Adjusting biaxial strain in the (001) plane to reach a chosen mean nearest-neighbour distance in SnSiO4 (Cmmm)

Question: at which biaxial strain in the (001) plane does the mean nearest-neighbour distance of SnSiO4 (Cmmm) reach 1.848 Å, within 0.001 Å? Calculations with PBE in VASP 6.6.1 are used to find out. Calculations are limited to -1.5, -0.75, 0, +0.75 and +1.5 %.

First run at 0 %: 1.854 Å. Stretching a crystal usually moves its atoms apart. With the value too high, that points to -1.5 % as the next setting. Result: 1.841 Å. A straight line through the last two runs reaches the target at about -0.69 %. The nearest available setting is -0.75 %, which gives 1.848 Å. This meets the target of 1.848 Å. Search ends.

In the order they were carried out, the runs were as follows.

| strain (%) | mean nearest-neighbour distance (Å) |
|---|---|
| 0 | 1.854 |
| -1.5 | 1.841 |
| -0.75 | 1.848 |